The pressure at which the maximum atomic spin moment of CoCu (Cmmm) reaches 1.57 μB, within 0.01 μB, was sought by calculations at the PBEsol level with FLEUR. Only the settings 0, 5, 10 and 20 GPa can be used for the runs.

Initially, 0 GPa was used, and 1.63 μB was obtained. A value above the target was obtained in the first run, which used a setting at one end of the range. The search is therefore continued on the one remaining side, with 5 GPa. The result is 1.60 μB. A straight line through the last two runs reaches the target at about 10.0 GPa. The nearest available setting, 10 GPa, was used next and gave 1.57 μB. This lies within the tolerance, and the search is ended.

The complete sequence of runs is given in the following table.

| pressure (GPa) | max. spin moment of an atom (μB) |
|---|---|
| 0 | 1.63 |
| 5 | 1.60 |
| 10 | 1.57 |